## A target Debye temperature among crystals of space group P4/mmm

Among 12 crystals of space group P4/mmm, we look for a Debye temperature of 449.3 K within 9.0 K, computing each candidate with MACE-MPA-0 in MACE 0.3.16. The candidates and their known mean atomic mass are:

| candidate | mean atomic mass (u) |
|---|---|
| Ta2NbRu3 | 126.34 |
| BaSrGe2O6 | 46.62 |
| Hf2SnPbO6 | 77.89 |
| NaRu2BiO6 | 53.01 |
| RbHf2GaO6 | 60.82 |
| Al2CoPt | 76.99 |
| Sr2TiBiO6 | 52.81 |
| BaSr2Ta3O9 | 66.63 |
| ZrRuN2 | 55.08 |
| LuMgNO | 57.32 |
| MgFeCo2 | 49.50 |
| ZrHfN2 | 74.43 |

Among crystals of space group P4/mmm, a higher mean atomic mass has mostly gone together with a lower Debye temperature in earlier results, and the search makes use of this.

1. We begin with Hf2SnPbO6 and find 400.8 K.
2. To raise the result, we pick RbHf2GaO6, whose mean atomic mass is lower at 60.82 u. The calculation gives 449.1 K.

That is within the tolerance, so the search has found its crystal.